For ZrAs2 (Pnma), the thickness of a film with (001) faces giving a mean nearest-neighbour distance of 2.6522 Å within 0.0030 Å is located by calculations with PBE in VASP. Runs can be performed at 4.6, 9.1, 13.7 and 18.2 Å, and at no other setting.

The search starts at 13.7 Å, with a result of 2.6798 Å. Being too high, and with the direction not yet known from one run, the result calls for a second run at 18.2 Å. This gives 2.6956 Å.

The step went the wrong way, so the search turns to 9.1 Å, on the opposite side. The result is 2.6532 Å. The result agrees with the target of 2.6522 Å within the tolerance, so no further runs were made.